For Ga2O3 (R-3c), the share of Ga replaced by Al that brings the band gap to 3.501 eV within 0.200 eV was sought through calculations with PBEsol in SIESTA. The structures used had been relaxed beforehand with r2SCAN. Only the values 0, 25, 50, 75 and 100 % can be sampled in the calculations.

A first run was made at 75 % and gave 4.876 eV. As the value was too high and the direction of change was not yet known, a second run was made at 50 %. It gave 3.963 eV.

Continuing in the same direction, a run was made at 25 %, which yielded 3.364 eV. With this, the target was reached to within the tolerance after three runs in total.